Calculations with PBE in Elk are used to find the biaxial strain in the (001) plane that brings the minimum direct gap of BeTe (zinc blende) to 3.558 eV, within 0.008 eV. Before these calculations, the structures were relaxed with PBEsol. Calculations can be done at 0, +0.75, +1.5 and +2.25 % and at no other setting.

The search begins at 0 %, with a result of 3.618 eV. A value that is too high at the outermost setting leaves a single direction open. The search therefore continues with +0.75 % and obtains 3.559 eV. This is within the tolerance, and the search ends.